# Setting the density of Si3Ge2SnC2 (Cm) by varying the strain along [001] under uniaxial stress

For Si3Ge2SnC2 (Cm), we look for the strain along [001] under uniaxial stress that brings the density to 4.677 g/cm³, within 0.004 g/cm³. The runs are done with PBEsol in GPAW. Runs can only be done at -2, -1, 0, +1 and +2 %. Nothing in between is available.

At +2 %, the first calculation yields 4.613 g/cm³.

So far the result is too low. It is known that stretching a crystal usually lowers its density. This points to +1 % as the next setting, and it gives 4.633 g/cm³.

Joining the last two results by a straight line gives about -1.2 % for the target. At -1 %, the nearest setting, the result is 4.675 g/cm³.

This meets the tolerance, which ends the search after three runs.

Below, the runs discussed above are listed in the sequence in which they were performed.

```
strain (%)  density (g/cm³)
2                     4.613
1                     4.633
-1                    4.675
```